A minimum direct gap of 0.5 eV, within 0.1 eV, is the target of this search among 11 crystals that contain arsenic. For each candidate, the minimum direct gap is obtained from a separate PBE+D3 calculation in CP2K 2026.2. For each candidate, the mean nearest-neighbour distance obtained in earlier calculations is shown below.

```
candidate	structure	mean nearest-neighbour distance (Å)
Al6AsP5	P3m1	2.38
SrCd2As2	P-3m1	2.82
Mg3As2	Pn-3m	2.68
AlIn2AsP2	P3m1	2.49
B3SbAsP	P3m1	2.04
K4CdAs2	R-3m	3.01
Ga6AsP5	P3m1	2.38
Al2GaBAs4	Cm	2.31
LuGaAsP	Pmm2	2.51
In6AsP5	P3m1	2.58
Al2SbAs	P3m1	2.53
```

In earlier results for crystals that contain arsenic, the minimum direct gap is mostly smaller when the mean nearest-neighbour distance is larger. The selection of candidates is based on this.

For Al2SbAs, the first candidate, the calculated minimum direct gap is 0.3 eV. A smaller mean nearest-neighbour distance is sought in the next candidate because the last result lies below the target. This leads to AlIn2AsP2, with 2.49 Å, which gives 0.5 eV. The target is thereby met within the tolerance, and this crystal is taken as the one looked for.